Searching films that contain gold for a specified surface energy

This search looks for a crystal with a surface energy of 1.069 J/m², within 0.020 J/m², among 11 films that contain gold. Each candidate is calculated separately with EAM as implemented in LAMMPS.

For each candidate, the mean nearest-neighbour distance from earlier calculations is given in the following table.

| candidate | crystal structure | film | mean nearest-neighbour distance (Å) |
|---|---|---|---|
| Au4Pd(001) | C2/m | 12.0 Å | 2.76 |
| Au3Pd2(100) | C2/m | 8.1 Å | 2.73 |
| CuAu(110) | P4/mmm | 6.2 Å | 2.63 |
| AlAu4(10-11) | R-3m | 10.3 Å | 2.77 |
| Fe2CoAu(110) | Pmmm | 8.5 Å | 2.52 |
| AuW(110) | CsCl type | 9.0 Å | 2.78 |
| Ag8Au(110) | I4/mmm | 12.2 Å | 2.84 |
| Ag3Au(11-20) | R-3m | 7.2 Å | 2.78 |
| AuPd3(111) | Cu3Au type | 4.5 Å | 2.69 |
| Au2Pd(001) | I4/mmm | 11.8 Å | 2.78 |
| TiAg2Au(110) | P4/mmm | 7.1 Å | 2.79 |

Within films that contain gold, earlier results associate a larger mean nearest-neighbour distance mostly with a lower surface energy, which guides the choice.

1. The first calculation, for AuW(110), gives 1.028 J/m².
2. The result is too low. The next candidate therefore has a smaller mean nearest-neighbour distance: Au4Pd(001), at 2.76 Å, which gives 1.138 J/m².
3. A straight line through the last two results places the target at a mean nearest-neighbour distance of about 2.77 Å. Of the remaining candidates, AlAu4(10-11) comes closest, at 2.77 Å, and gives 1.073 J/m².

This meets the target within the tolerance, and the crystal sought is thus identified.